**Finding the share of Sb replaced by P that gives Al2SbAs (R3m) a set band gap**

Which share of Sb replaced by P gives Al2SbAs (R3m) a band gap of 1.01 eV, within 0.04 eV? Runs with PBEsol in GPAW 26.7.0 settle it. No setting other than 0, 33.3, 66.7 and 100 % can be run.

The first run, at 100 %, gives 1.25 eV. The first run used an end setting of the range and its result was too high, so only settings on one side remain. The next is 33.3 %, which gives 1.03 eV. This meets the target: at 33.3 % the value is 1.03 eV.